The formation energy across crystals that contain boron and the search for a target value

Goal: a formation energy of −0.2865 eV/atom, within 0.0400 eV/atom, among 12 crystals that contain boron. Method: PBE+D3(BJ) in CP2K, applied to one candidate after another.

Earlier calculations give the mean nearest-neighbour distance of each candidate. The table lists these values.

\begin{tabular}{lrr}
\hline
candidate & structure & mean nearest-neighbour distance (Å) \\
\hline
GaB4P5 & Cm & 1.994 \\
AlIn4B3Sb4As4 & Imm2 & 2.364 \\
Al2InBP4 & P3m1 & 2.244 \\
InBSb2 & P-4m2 & 2.481 \\
GaB3Sb2N2 & Cm & 1.756 \\
MgB2F8 & P-3m1 & 1.463 \\
AlGa3B4As4N4 & P-6m2 & 1.887 \\
InBSbN & P3m1 & 1.903 \\
AlBN2 & P-6m2 & 1.654 \\
AlB7P2N6 & Pm & 1.594 \\
InBSbAs & R3m & 2.282 \\
Ga3BSbAs3 & Cm & 2.313 \\
\hline
\end{tabular}

For crystals that contain boron, mean nearest-neighbour distance and formation energy tend to rise together. A larger mean nearest-neighbour distance mostly means a higher formation energy. This trend steers the search. The search begins with Ga3BSbAs3, which gives −0.0144 eV/atom. We are above the target. We pick a crystal with a smaller mean nearest-neighbour distance. That is Al2InBP4, with 2.244 Å, and it gives −0.1745 eV/atom. The result is too high. GaB4P5 has a smaller mean nearest-neighbour distance, namely 1.994 Å. It comes out at −0.3494 eV/atom. The search ends here without a match. From the results so far and the rule that guided the search, the wanted crystal should have a mean nearest-neighbour distance between 1.994 Å and 2.244 Å. None of the untried candidates has a mean nearest-neighbour distance in that range. The closest result was that of GaB4P5, at −0.3494 eV/atom.